### Search over pressure for a target band gap in ZrHfO4 (P4/mmm)

At which pressure does the band gap of ZrHfO4 (P4/mmm) come to 3.363 eV, to within 0.004 eV? Calculations with PBE in GPAW 26.7.0 are used to answer this. Calculations are available only at the following settings: 0, 2, 4 and 8 GPa.

At 0 GPa, the initial calculation yields 3.322 eV. At the extreme setting used first, the value was too low. This leaves only the settings on one side to be tried. The run at 4 GPa gives 3.364 eV.

This is close enough to the target of 3.363 eV to satisfy the tolerance. The search therefore ends, having required two runs. An interpolation between the calculated points places the exact value of 3.363 eV at roughly 3.90 GPa.